At which biaxial strain in the (0001) plane does the mean nearest-neighbour distance of Si5GeSnC5 (R3) come to 1.9516 Å, within 0.0020 Å? Runs with PBE in GPAW were made to find out. The set of settings was fixed in advance at -2, -1, 0, +1 and +2 %, so runs could be made at these values only.

At 0 %, the first run gave 1.9631 Å. With the value so far too high, the search moved to the side indicated by the physics, because stretching a crystal usually moves its atoms apart. The run at -1 % gave 1.9515 Å. The result fell within the tolerance, and no further runs were needed.